Finding the share of Te replaced by Se that gives GeSn2Te4 (C2/m) a chosen formation energy

This search looks for the share of Te replaced by Se at which the formation energy of GeSn2Te4 (C2/m) equals -0.224 eV/atom, to within 0.008 eV/atom. All runs are done with LDA in CP2K 2026.2. Only 0, 25, 50, 75 and 100 % are possible as settings for the runs.

At 100 %, the first value is -0.264 eV/atom.
The first run used a setting at one end of the range, and its result was too low. Only settings on one side of it remain. The next run uses 75 % and gives -0.220 eV/atom.
This is within the tolerance. The search is complete.
By interpolation, the setting for exactly -0.224 eV/atom is about 77.3 %.